The target was a formation energy of -0.65 eV/atom, with a tolerance of 0.04 eV/atom, and the candidates were 10 crystals that contain dysprosium. Each run used PBEsol in the unnamed plane-wave code and covered a single candidate.

From earlier calculations, the volume per atom was available for all candidates, as shown here.

| candidate | structure | volume per atom (Å³) |
|---|---|---|
| DyNbO4 | P2/c | 12.08 |
| LiDy4MnCd2 | R-3m | 24.38 |
| DyPtBi | half-Heusler | 24.65 |
| LiDy4Cd2Fe | R-3m | 23.50 |
| DyLuZn17 | R3m | 15.09 |
| DyMn2Si2 | I4/mmm | 15.04 |
| ThDy | CsCl type | 29.62 |
| LiDy4Cd2Re | R-3m | 23.49 |
| DyZnTl | P6_3/mmc | 22.62 |
| LaDyNi2C4 | Amm2 | 12.60 |

Among crystals that contain dysprosium, earlier results showed that the formation energy was mostly higher where the volume per atom was larger. The search followed this trend. The search started with LiDy4MnCd2. Its formation energy was -0.07 eV/atom. Being too high, the result led to the choice of DyZnTl, a crystal with a smaller volume per atom of 22.62 Å³, which yielded -0.38 eV/atom. The last value exceeded the target, so DyMn2Si2, with its smaller volume per atom of 15.04 Å³, was calculated next, giving -0.65 eV/atom. The result was within the tolerance of the target, which identified this crystal as the one sought.